# Choice of thickness of a film with (11-20) faces to reach a specified mean nearest-neighbour distance for TiB2 (P6/mmm)

Using the unnamed code with r2SCAN, a series of runs is made to locate the thickness of a film with (11-20) faces at which the mean nearest-neighbour distance of TiB2 (P6/mmm) matches 1.935 Å to within 0.001 Å. The set of permitted settings is limited to 6, 7.5, 9.1 and 10.6 Å, and any run must use one of these.

The search begins at 9.1 Å, where the value is 1.931 Å.

Since the result falls short of the target and one run alone cannot indicate the direction, a second run at 10.6 Å is made. This gives 1.935 Å.

The result is within tolerance, which concludes the search.